For BiSb3Te4Se2 (single layer), the biaxial strain in its plane is varied until the ionisation energy is 5.11 eV within 0.01 eV. Each run is a PBE+D3(BJ) calculation in CP2K 2026.2. The crystal structures had been relaxed with PBE before these calculations. We can run at -0.5, 0, +0.5 and +1 %, nothing in between.

Starting at +0.5 %: 5.08 eV.
That is too low, and one run does not show which way to go, so a second run is made at 0 %. It gives 5.05 eV.
The last two runs give a linear estimate of about +1.00 %. Nearest available: +1 %, with 5.11 eV.
Target reached within the tolerance after three runs, so no further runs are needed.